## How the biaxial strain in its plane controls the maximum zone-centre phonon frequency without LO shift of In2TeSe (single layer)

The question is this. At which biaxial strain in its plane does the maximum zone-centre phonon frequency without LO shift of In2TeSe (single layer) reach 198 cm⁻¹, within 1 cm⁻¹? Calculations with PET-OMat-S in UPET will answer it. Runs are possible at -2, -1, 0, +1 and +2 %, and at no other setting.

The search starts at 0 %, which gives 202 cm⁻¹. The result lies too high. A single run cannot tell us the direction. A second run at -1 % gives 205 cm⁻¹. On a linear estimate, the target lies at about +1.3 %. The nearest setting we can use is +1 %. There the value is 198 cm⁻¹. With 198 cm⁻¹ at +1 %, the target is met. The search is finished after three runs.